At which strain along [100] under uniaxial stress does the transverse strain of BaHfGe2Cl (Cc) come to -0.497 %, within 0.050 %? I settle this with PBEsol calculations in GPAW. The set of settings I can compute is fixed to -2.4, -1.2, +1.2 and +2.4 %, and no other setting can be checked.

At -1.2 %, the first calculation yields 0.249 %.
So far the value is too high. It is known that a crystal that is stretched in one direction usually shrinks across it. I therefore choose +1.2 % as the next setting and obtain -0.246 %.
The linear estimate from the last two runs is about +2.4 %. The closest setting is +2.4 %. It gives -0.486 %.
This is close enough to -0.497 %, so no further run is needed.

I list the complete sequence of runs below, in the order in which I performed them.

```
strain (%)	transverse strain (%)
-1.2	0.249
1.2	-0.246
2.4	-0.486
```